At what biaxial strain in the (0001) plane is the density of MgCdTe2 (P3m1) equal to 4.89 g/cm³, within 0.01 g/cm³? PBEsol calculations in GPAW 26.7.0 give the answer. Calculations can be done at -1.6, -0.8, 0, +0.8 and +1.6 % and at no other setting.

The search starts at 0 %, with a result of 4.84 g/cm³. So far the result is too low. Because stretching a crystal usually lowers its density, the search moves to -0.8 %, which gives 4.89 g/cm³. This is within the tolerance of the target, so the search ends.